Using SevenNet at the SevenNet-0 level, we searched for the share of Ni replaced by Fe giving YNi5 (P6/mmm) a lattice parameter c of 3.9437 Å, within 0.0007 Å. Calculations can only be run at the following settings: 0, 3.33, 6.67 and 10 %.

Starting at 10 %, we obtain 3.9361 Å. The opening run used the end setting and fell short. Only one side of the range is left to try, so the next run uses 6.67 %, giving 3.9364 Å. The result moved towards the target without reaching it. Going further, to 3.33 %, gives 3.9440 Å. Close enough to 3.9437 Å, so the search is complete.